## A target formation energy among crystals that contain tantalum

The task is to find, among 14 crystals that contain tantalum, a crystal with a formation energy of −0.81 eV/atom, to within 0.09 eV/atom, calculating one candidate at a time with PBE in CP2K 2026.2.

Earlier calculations provide the mean nearest-neighbour distance for all of the candidates, collected in this table:

| candidate | structure | mean nearest-neighbour distance (Å) |
|---|---|---|
| TaNbP2 | Pmma | 2.5394 |
| TaCoNiSi2 | I-4m2 | 2.3490 |
| TaNb2CN2 | Immm | 2.1849 |
| Ta2Nb4C3N3 | Pc | 2.2314 |
| TaSbSe5 | I4mm | 2.5125 |
| Zr4HfTa2N7 | C2/m | 2.2328 |
| HfTaSi | Ima2 | 2.6620 |
| TaNbW2S2O6 | Cm | 2.0608 |
| TaInS2 | P6_3/mmc | 2.5881 |
| TaWN2 | Imm2 | 2.1960 |
| TaNb2MoP4 | P-6m2 | 2.5191 |
| Ta3Nb3Ge2 | R32 | 2.6611 |
| Sr2TaAlO6 | P4/mmm | 2.0995 |
| TaVO5 | Pm | 1.8203 |

Among earlier results for crystals that contain tantalum, those with a larger mean nearest-neighbour distance mostly have a higher formation energy, so that is what guides the choice here.

First up is TaWN2, which gives −0.71 eV/atom. The result is too high, so a crystal with a smaller mean nearest-neighbour distance comes next: Sr2TaAlO6, with a mean nearest-neighbour distance of 2.0995 Å. It gives −3.07 eV/atom. Following a straight line through the last two results lands at a mean nearest-neighbour distance near 2.1919 Å. TaNb2CN2, at 2.1849 Å, is the nearest remaining match, and it gives −0.90 eV/atom. This is the one we wanted, and the search ends after three runs.